# Finding the share of Se replaced by S that gives Sb2TeSe2 (R3m) a target density

This workflow looks for the share of Se replaced by S that brings the density of Sb2TeSe2 (R3m) to 5.95 g/cm³, with a tolerance of 0.03 g/cm³. The calculations use LDA in SIESTA. Only the settings 0, 25, 50, 75 and 100 % can be computed.

The starting point is 0 %, and the result there is 6.27 g/cm³. The first run used the setting at one end of the available range, and its result was too high. Only settings on one side of it remain, so the next run uses 25 %, which gives 6.11 g/cm³.

A straight line through the last two runs reaches the target at about 50 %. The nearest available setting is 50 %, which gives 5.95 g/cm³. The search is complete after three runs, because this value is within the tolerance.